# Biaxial strain in the (001) plane as a control on the density of Si8Ge7C (C2)

At which biaxial strain in the (001) plane does the density of Si8Ge7C (C2) come to 3.861 g/cm³, within 0.006 g/cm³? Calculations with PBEsol in GPAW are used to answer this. The available settings were limited to -0.75, 0, +0.75 and +1.5 %.

The first run, at 0 %, gives 3.943 g/cm³. So far the result is too high, and because stretching a crystal usually lowers its density, the search moves to +1.5 %. There the calculation gives 3.863 g/cm³. Here the target of 3.861 g/cm³ is met within the tolerance, after two runs in total.